A screen of crystals that contain molybdenum by formation energy

Out of 8 crystals that contain molybdenum, which one has a formation energy of -0.1457 eV/atom (within 0.0300 eV/atom)? To find out, we calculated the formation energy for the candidates one after the other, using PBE in VASP. Earlier calculations give us the mean nearest-neighbour distance of each candidate, listed in the following table.

```
candidate   structure  mean nearest-neighbour distance (Å)
NbWMo2Si8       I-4m2                                2.638
W2MoS9           Cmmm                                2.343
ReMo             R-3m                                2.793
Cr2MoO9          Cmmm                                1.823
CoMo2S4          C2/m                                2.332
TiCo2MoSi2     P2_1/m                                2.370
Co3Ni3WMo       P-6m2                                2.515
WMo              Ama2                                2.599
```

Earlier results for crystals that contain molybdenum show that those with a larger mean nearest-neighbour distance mostly have a higher formation energy. We used this to guide which candidate to try. For WMo, our first candidate, we get a formation energy of 0.0818 eV/atom. The result is too high. Co3Ni3WMo, with a mean nearest-neighbour distance of 2.515 Å, is a candidate with a smaller mean nearest-neighbour distance, and it gives -0.0612 eV/atom. From a straight line through the last two results, the target lies at a mean nearest-neighbour distance of about 2.465 Å. The nearest candidate left is TiCo2MoSi2, with 2.370 Å, giving -0.6755 eV/atom. So the search stops here. To reach the target of -0.1457 eV/atom, the mean nearest-neighbour distance would need to lie between 2.370 Å and 2.515 Å, judging from our results and the rule behind the search. None of the untried candidates has a mean nearest-neighbour distance in that window. The nearest result came from Co3Ni3WMo, at -0.0612 eV/atom.